The aim is to find the biaxial strain in the (001) plane that gives In5AgS8 (F-43m) a mean nearest-neighbour distance of 2.5050 Å, to within 0.0005 Å. We run calculations with PBEsol in Quantum ESPRESSO 7.5 to find it. Only the following settings are possible for the runs: -1, 0, +1 and +2 %.

We start at +1 %. The result is 2.5124 Å. The value so far is too high. We know that stretching a crystal usually moves its atoms apart. So the next run used −1 %. It gave 2.5048 Å. So the target of 2.5050 Å is met within the tolerance. It took two runs. By interpolation between the runs, the exact target of 2.5050 Å lies at about −0.95 %.